This memo describes a search for the biaxial strain in the (010) plane at which WMoSi4 (P2) has an in-plane stress of 7.37 GPa, with a tolerance of 0.80 GPa. The calculations use PBEsol in VASP 6.6.1. Only the following settings can be evaluated: -1.6, -0.8, +0.8 and +1.6 %.

The first run, at −1.6 %, gives −9.16 GPa. The value so far is too low. Since more stretching needs more tensile stress, the next run uses +0.8 %, which gives 4.05 GPa. From a straight line through the previous two points, the target should be reached at roughly +1.40 %. The next run, at +1.6 %, gives 7.79 GPa. This satisfies the tolerance, and the search is concluded.

The table below lists each run described above, in the order performed.

```
strain (%)  in-plane stress (GPa)
−1.6                        −9.16
0.8                          4.05
1.6                          7.79
```